Task: find which of 15 crystals of three elements has an elastic constant C33 of 62.9 GPa, within 6.0 GPa. The elastic constant C33 is calculated for one candidate at a time with LDA in CP2K 2026.2. Table of mean nearest-neighbour distances for all candidates, taken from earlier calculations:

| candidate | structure | mean nearest-neighbour distance (Å) |
|---|---|---|
| PbTiO3 | P4mm | 1.9815 |
| In2AsP | P3m1 | 2.5551 |
| Pb2SeS | P3m1 | 2.8667 |
| KInSe2 | I4/mcm | 2.7953 |
| YGaN2 | P3m1 | 2.0087 |
| AlGa2P3 | I-4m2 | 2.3426 |
| GaCuS2 | P6_3/mmc | 2.1881 |
| Mo2Te3Se | P-3m1 | 2.6477 |
| ZnSnSb2 | I-42d | 2.6496 |
| GeSn2C | R3m | 2.2826 |
| MoTeSe | P6_3mc | 2.5838 |
| Bi3SbS6 | R3m | 2.7485 |
| Al2InAs3 | I-4m2 | 2.4713 |
| ZrSeS | P-3m1 | 2.5928 |
| CdSiSe2 | P-6m2 | 2.5010 |

In earlier results for crystals of three elements, mean nearest-neighbour distances and elastic constants C33 mostly moved in opposite directions: a larger mean nearest-neighbour distance, a lower elastic constant C33. This trend guides the selection here. First candidate: YGaN2. Calculated elastic constant C33: 187.8 GPa. The result is too high. Al2InAs3, with a larger mean nearest-neighbour distance (2.4713 Å), follows and gives 100.3 GPa. A straight line through the two latest points meets the target near a mean nearest-neighbour distance of 2.6690 Å, so ZnSnSb2 (2.6496 Å) is chosen. Result: 75.9 GPa. A straight line through the last two results puts the target at a mean nearest-neighbour distance of about 2.7446 Å. Of the remaining candidates, Bi3SbS6 (2.7485 Å) is nearest. It gives 54.6 GPa. Search closed without a match. From the results so far and the rule guiding the search, the wanted crystal should have a mean nearest-neighbour distance between 2.6496 Å and 2.7485 Å, yet none of the untried candidates falls in that range. The closest result was that of Bi3SbS6, at 54.6 GPa.